# A search among crystals that contain arsenic for a given Young's modulus

It is asked which of 8 crystals that contain arsenic has a Young's modulus of 74.66 GPa, within 5.00 GPa. The Young's modulus is calculated with PBEsol in VASP for one candidate at a time. Earlier calculations provide the volume per atom for every candidate. These values are collected in the following table.

| candidate | structure | volume per atom (Å³) |
|---|---|---|
| Nb2AsP | P-6m2 | 16.3 |
| In4AsPN2 | P-42m | 20.6 |
| Sc4Sb3As | Pm-3m | 23.4 |
| Sc2AsPO8 | I-4m2 | 11.1 |
| Al8SbAs7 | Pm | 23.6 |
| CaMg2SbAs | P-3m1 | 25.4 |
| Al4SbAs3 | R3m | 24.4 |
| Al6SbAs3P2 | P31m | 23.0 |

The choice is guided by a trend seen in earlier results for crystals that contain arsenic: among them, a larger volume per atom mostly goes with a lower Young's modulus.

The calculation is first performed for In4AsPN2, yielding a Young's modulus of 83.31 GPa. This result is too high, so a crystal with a larger volume per atom is taken next: Sc4Sb3As, with a volume per atom of 23.4 Å³. It gives 102.41 GPa. The result obtained for Sc4Sb3As does not follow the expected trend and moves away from the target. Hence the volume per atom is not all that counts, and additional candidates are calculated. Since the value exceeds the target, a candidate with a larger volume per atom is chosen, namely CaMg2SbAs (25.4 Å³). The calculation yields 77.07 GPa. Since this value lies within the tolerance, the crystal is identified as the one that was sought, three runs having been made in all.